The strain along [1-100] under uniaxial stress at which the volume per atom of ZrTaCN (P3m1) reaches 11.63 Å³ within 0.02 Å³ is sought. It is determined by PBEsol calculations with the unnamed code. The settings available for runs are limited to -2.4, -1.2, 0, +1.2 and +2.4 %.

The calculation at 0 % yields 11.70 Å³. It is known that stretching a crystal usually gives it more volume. With the current value too high, -1.2 % was therefore chosen next, and 11.63 Å³ was obtained. With this, 11.63 Å³ is matched within the tolerance after two runs, and the search is closed.